**Tuning the volume per atom of CoCuSbP (P3m1) by biaxial strain in the (11-20) plane**

We determine the biaxial strain in the (11-20) plane at which the volume per atom of CoCuSbP (P3m1) reaches 16.301 Å³, within 0.020 Å³, using PBE calculations in VASP 6.6.1. Calculations are available only at -1, 0, +1 and +2 %.

We begin at 0 %, which gives 16.003 Å³.

It is known that stretching a crystal usually gives it more volume. As the result was too low, the search moved to +2 % and obtained 16.303 Å³.

This result lies within the tolerance, which ends the search after two runs.

Exactly 16.301 Å³ would follow at about +1.99 %, by interpolation between the runs.